**Transverse speed of sound across crystals that contain yttrium: search for a target value**

Goal: among 13 crystals that contain yttrium, find one with a transverse speed of sound of 3.02 km/s within 0.09 km/s. Each candidate is calculated in turn with PBEsol using the unnamed code.

Known values of mean atomic mass for the candidates are as follows.

```json
[
  {"candidate": "Y2GaN3", "structure": "P3m1", "mean atomic mass (u)": 48},
  {"candidate": "GdY3Sc4O12", "structure": "Pm", "mean atomic mass (u)": 40},
  {"candidate": "Y2TaAs3O", "structure": "Immm", "mean atomic mass (u)": 86},
  {"candidate": "Y2Ni3S2", "structure": "R-3m", "mean atomic mass (u)": 60},
  {"candidate": "YCd3", "structure": "Fm-3m", "mean atomic mass (u)": 107},
  {"candidate": "Y3Sc2InAs6", "structure": "P3m1", "mean atomic mass (u)": 77},
  {"candidate": "YAl4N5", "structure": "I4/mmm", "mean atomic mass (u)": 27},
  {"candidate": "Li2YSbTe3Se", "structure": "Pm", "mean atomic mass (u)": 86},
  {"candidate": "YGaN2", "structure": "R-3m", "mean atomic mass (u)": 47},
  {"candidate": "YSc2In2N5", "structure": "C2/m", "mean atomic mass (u)": 48},
  {"candidate": "LuYF6", "structure": "P2/m", "mean atomic mass (u)": 47},
  {"candidate": "LaYTa2O8", "structure": "C2", "mean atomic mass (u)": 60},
  {"candidate": "YSc2In2N5", "structure": "P1", "mean atomic mass (u)": 48}
]
```

Among crystals that contain yttrium, earlier results show that a higher mean atomic mass mostly goes with a lower transverse speed of sound, and the choice follows this. A first calculation, for YAl4N5, returns 5.89 km/s. Too high. Turning to a higher mean atomic mass, the next candidate is Y2TaAs3O (86 u), which gives 2.43 km/s. Drawing a straight line through the last two points suggests a mean atomic mass of roughly 76 u, so Y3Sc2InAs6 (77 u) is next. It gives 2.75 km/s. Too low. Turning to a lower mean atomic mass, the next candidate is LaYTa2O8 (60 u), which gives 2.97 km/s. The search ends here, after four runs: this crystal meets the target, 3.02 km/s.